Looking among crystals that contain lutetium for one with the wanted band gap

We want to find, among 8 crystals that contain lutetium, one with a band gap of 1.7 eV, give or take 0.2 eV. I calculate the band gap with PBE in VASP for one candidate after the other. For reference, these are the volumes per atom of the candidates, known from earlier calculations:

```
candidate   structure  volume per atom (Å³)
Lu4ZrSe4O4       C2/m                18.976
LuAl3O6            Cm                11.035
Lu4Sb2O        I4/mmm                22.970
GdLuIn2       Heusler                26.452
LuN         rock salt                13.416
La3LuO6           R-3                17.274
LuIn2N3          Immm                13.309
Lu3TaO7          Cmmm                12.993
```

Among crystals that contain lutetium, a larger volume per atom has mostly gone with a smaller band gap in earlier results. That helped decide which candidate to try. The first calculation, for Lu4Sb2O, gave 0.0 eV. Since the result is below the target, I moved to a smaller volume per atom and took La3LuO6 (17.274 Å³), which gave 3.9 eV. A straight line through the last two results puts the target at a volume per atom of about 20.487 Å³. Of the candidates left, Lu4ZrSe4O4 comes nearest, at 18.976 Å³, and it gave 0.7 eV. To answer your question: we did not find a match. The rule guiding the search, together with what we have computed, puts the volume per atom of the wanted crystal somewhere from 17.274 Å³ to 18.976 Å³. None of the candidates we have not yet tried lies in that window. The nearest result was that of Lu4ZrSe4O4, with 0.7 eV.